### Biaxial strain in the (001) plane and the net spin moment per atom of La4Mn3FeSi4 (Pmm2)

Calculations with LAK in VASP show at which biaxial strain in the (001) plane the net spin moment per atom of La4Mn3FeSi4 (Pmm2) comes to 0.851 μB, within 0.010 μB. The geometries come from an earlier relaxation with PBEsol. We can compute results at -1.5, 0, +1.5 and +3 %, and at no other setting.

The first run, at 0 %, gives 0.794 μB. The value is too low. A single run gives no direction, so we try +3 %. The result is 0.947 μB. A linear estimate from the last two runs points to about +1.1 %. We run the closest setting, +1.5 %, and get 0.848 μB. This is within the tolerance, and the search ends.

The table shows the full set of runs in their original order.

| strain (%) | net moment per atom (μB) |
|---|---|
| 0 | 0.794 |
| 3 | 0.947 |
| 1.5 | 0.848 |